Problem: at which pressure does the lattice parameter a of VMo4Si10 (I4/mmm) reach 3.164 Å, within 0.002 Å? We answer this with PBEsol calculations in VASP. Calculations are available only at the following settings: 0, 2.5, 5 and 7.5 GPa.

To start, we try 0 GPa, which gives 3.176 Å. Recall that pressure usually shortens the lattice parameters. The value so far being too high, the next run takes 5 GPa, and the result is 3.150 Å.

A straight line through the last two runs reaches the target at about 2.3 GPa. The nearest available setting is 2.5 GPa, which gives 3.163 Å. This is within the tolerance, so the search ends.